Calculations with PBE, performed in the unnamed code, are used to determine the biaxial strain in the (0001) plane at which YScInN3 (P3m1) attains a density of 5.91 g/cm³, to within 0.03 g/cm³. The set of settings at which calculations were possible is limited to -3, -1.5, 0, +1.5 and +3 %.

The search begins at −1.5 %, where the value obtained is 6.30 g/cm³. Given that the present result is too high, and given that stretching a crystal usually lowers its density, the appropriate next setting is +1.5 %. It gives 6.02 g/cm³. Drawing a straight line through the two most recent results suggests about +2.7 %. The run is therefore made at +3 %, the nearest available setting, and yields 5.89 g/cm³. This lies within the tolerance around the target of 5.91 g/cm³, and the search ends after three runs.